# Share of Ni replaced by Pt as a control on the density of Hf2CoNi3Si4 (Cm)

The aim here is to find the share of Ni replaced by Pt at which Hf2CoNi3Si4 (Cm) attains a density of 12.1 g/cm³, to within 0.2 g/cm³. The density is computed with PET-OMat-S in UPET. Calculations are available only at the following settings: 0, 33.3, 66.7 and 100 %.

At 0 %, the initial run returns 8.7 g/cm³.

With the extreme setting already giving too low a value, the search can only proceed in one direction. The next run therefore uses 66.7 %, and the value it gives is 11.0 g/cm³.

From a linear estimate based on the last two runs, the target should lie near 99 %. A run at the nearest available setting, 100 %, gives 12.1 g/cm³.

With the result now inside the tolerance, the search ends. It required three runs in all.